At which strain along [11-20] under uniaxial stress does the volume per atom of ZnHgSeS (R3m) reach 25.51 Å³, within 0.02 Å³? Calculations with MACE-MPA-0 in MACE 0.3.16 answer this. Runs could be performed at -2, -1, 0, +1 and +2 % and at no other settings.

A first calculation at +1 % gives 25.43 Å³. The value so far was too low. Since stretching a crystal usually gives it more volume, the next run moved to +2 %, which gave 25.52 Å³. Since this is within the tolerance of the target value, the search was complete after two runs.